**Exercise: the volume per atom of MnFeCo2Ni4 (Pmm2) as a function of the strain along [100] under uniaxial stress**

For MnFeCo2Ni4 (Pmm2), we look for the strain along [100] under uniaxial stress at which the volume per atom comes to 11.299 Å³, allowing a deviation of 0.006 Å³. Each run uses MEAM in LAMMPS 22 Jul 2025. Calculations are available only at the following settings: -2, -1, 0, +1 and +2 %.

A first calculation at −1 % returns 11.225 Å³. Physics tells us that stretching a crystal usually gives it more volume. With the current value too low, the search moves to 0 %, which gives 11.253 Å³. The linear estimate from the last two runs is about +1.6 %. Taking the nearest setting, +2 %, we find 11.316 Å³. Fitting a straight line to the last two results puts the target at roughly +1.5 %. Running at +1 %, the nearest setting, gives 11.284 Å³. Both neighbours, +1 % and +2 %, miss the target of 11.299 Å³, although it lies between their results. The nearer is +1 %, with 11.284 Å³. By linear interpolation, the target would be met at about +1.5 %.